# SrRuO3 (I4/mcm): adjusting biaxial strain in the (001) plane to obtain a required volume per atom

This brief records a search for the biaxial strain in the (001) plane that brings the volume per atom of SrRuO3 (I4/mcm) to 12.316 Å³, to within 0.020 Å³, using PET-OMat-S as implemented in UPET. The admissible settings are limited to -1.5, -0.75, 0, +0.75 and +1.5 %.

The run at 0 % returns 12.417 Å³. At this stage the result is too high. It is known that stretching a crystal usually gives it more volume. The search therefore moves to -0.75 %, where the value is 12.312 Å³. With this result inside the tolerance, the search stops. By interpolation, a value of precisely 12.316 Å³ corresponds to roughly -0.721 %.